**On locating a prescribed effective hole mass among crystals of space group P3m1 that contain nitrogen**

The following question is considered: which of 8 crystals of space group P3m1 that contain nitrogen has an effective hole mass of 0.840 mₑ, within 0.020 mₑ? The effective hole mass is obtained with PBE in PySCF 2.15.1, one candidate after another. The structures used here had previously been relaxed with PBEsol. For each candidate, the minimum direct gap has already been calculated. The values are given below.

| candidate | minimum direct gap (eV) |
|---|---|
| ScAlInN3 | 2.28 |
| YScAlN3 | 1.46 |
| ScAlGaN3 | 2.05 |
| InBN2 | 0.89 |
| ScBN2 | 2.00 |
| Y3Al2InN6 | 1.40 |
| YAlInN3 | 1.99 |
| ScAl2GaN4 | 3.14 |

The choice is guided by a trend seen in earlier results for crystals of space group P3m1 that contain nitrogen: among them, a larger minimum direct gap mostly goes with a larger effective hole mass.

The search begins with InBN2, and its effective hole mass is found to be 0.400 mₑ. A crystal with a larger minimum direct gap is needed because the last value is too low. The choice falls on ScAlInN3 (minimum direct gap 2.28 eV), which gives 0.682 mₑ. A linear estimate from the last two results puts the target at a minimum direct gap of about 3.06 eV. The closest remaining candidate is ScAl2GaN4 (3.14 eV), for which 0.831 mₑ is obtained. With this, the crystal that was sought has been found.